For SiGe2SnO8 (Pmmm), I look for the strain along [010] under uniaxial stress that brings the minimum direct gap to 0.89 eV, with a tolerance of 0.01 eV. Each run is a PBE calculation in SIESTA. The settings at which I am able to carry out runs are -2, -1, 0, +1 and +2 %.

The first run, at 0 %, gives 0.94 eV.
The value is too high. With only one run I cannot tell in which direction to move, so I try −1 % next and obtain 1.01 eV.
A linear estimate based on the last two runs gives about +0.7 %. Since +1 % is the nearest setting available, I run it and find 0.89 eV.
This is within the tolerance, so the search ends here.